Among 16 point defects in crystals that contain germanium, we look for one with a substitution energy of 3.0 eV, within 0.2 eV, calculating each candidate separately with PBE in Quantum ESPRESSO.

The change in volume per atom of each candidate is known from earlier calculations and is listed below.

\begin{tabular}{lrrr}
\hline
candidate & crystal structure & defect & change in volume (\%) \\
\hline
Zr3Ge3N8 & R3 & C-doped, cell of 28 atoms & 1.7 \\
Si3GeO8 & Cmmm & Al-doped, cell of 24 atoms & 1.8 \\
CaPd2Ge2 & I4/mmm & Sn-doped, cell of 25 atoms & 2.5 \\
MgZnGeO4 & Imma & Cu-doped, cell of 28 atoms & -0.2 \\
GeSiC2 & R3m & Al-doped, cell of 28 atoms & 0.9 \\
Si5GeN8 & I-4 & Ga-doped, cell of 28 atoms & 2.3 \\
TiPdGe & P-62m & Al-doped, cell of 27 atoms & 0.2 \\
Si13Ge3 & Cm & In-doped, cell of 32 atoms & 1.9 \\
TiGeO4 & Cmmm & Sc-doped, cell of 24 atoms & 2.2 \\
GeSnO4 & P2/c & Bi-doped, cell of 24 atoms & 6.9 \\
Si3Ge3N8 & P-6 & S-doped, cell of 28 atoms & 6.4 \\
Ge3N4 & P6\_3/m & S-doped, cell of 28 atoms & 6.0 \\
Si5Ge & Imm2 & Ga-doped, cell of 30 atoms & 0.5 \\
Si2GeN4 & I-42d & V-doped, cell of 28 atoms & 0.6 \\
Si2GeO6 & C2 & Al-doped, cell of 36 atoms & 2.2 \\
HfGe2SnO8 & I-4 & Al-doped, cell of 48 atoms & 0.0 \\
\hline
\end{tabular}

Earlier results for point defects in crystals that contain germanium show that those with a larger change in volume per atom mostly have a higher substitution energy. This guides the choice of candidates.

The search begins with Ga-doped Si5Ge. Its substitution energy is 0.5 eV. The value falls short of the target, so the next choice is Ga-doped Si5GeN8, whose change in volume per atom is larger at 2.3 %. Its result is 3.0 eV. This is the crystal that was sought, and no further candidates need to be checked.